This search looks for the biaxial strain in the (010) plane that brings the volume per atom of Zn2SeS (Pmn2_1) to 21.815 Å³ within 0.030 Å³, using LAMMPS 22 Jul 2025 with Stillinger-Weber. Calculations are possible at -0.8, 0, +0.8 and +1.6 %, and at no other settings.

To begin, we calculate at +0.8 %. The result is 21.616 Å³. We know that stretching a crystal usually gives it more volume. With the current value too low, the workflow steps to +1.6 % and obtains 21.818 Å³. Since the value is within the tolerance, the workflow stops at this point.